We now seek, among 14 crystals that contain carbon, a crystal with a density of 10.27 g/cm³, allowing 0.30 g/cm³. The density is obtained with PET-OMat-S in UPET for one candidate after another. The mean atomic mass is already known for all candidates. It is listed in the following table.

| candidate | mean atomic mass (u) |
|---|---|
| Si3Ge2Sn2PbC4 (P1) | 60.18 |
| CrMoC2S2 (P2/m) | 39.35 |
| CaV2C2 (P4mm) | 33.20 |
| Si2C3 (R3m) | 18.44 |
| VC (P6_3/mmc) | 31.48 |
| GeSnPbC (Pmm2) | 102.64 |
| SiGe4C3 (P-43m) | 44.33 |
| LuNi2B2C (I4/mmm) | 54.33 |
| Ta2Nb2MoC5 (Imm2) | 70.37 |
| ZrMo2CN2 (Imm2) | 53.86 |
| Ta3Mo3Si2C4 (P3m1) | 77.91 |
| CaC2 (C2/c) | 21.37 |
| SrV2C2 (P4mm) | 42.71 |
| Si4Ge5Sn2C (P3m1) | 60.41 |

The choice is guided by what earlier results show for crystals that contain carbon: a higher mean atomic mass usually comes with a higher density. The search starts with ZrMo2CN2. Its density is 8.06 g/cm³. The value falls short, so we pick Ta3Mo3Si2C4, whose mean atomic mass is higher at 77.91 u. It yields 10.39 g/cm³. Since the result is within the tolerance, the search has found its crystal.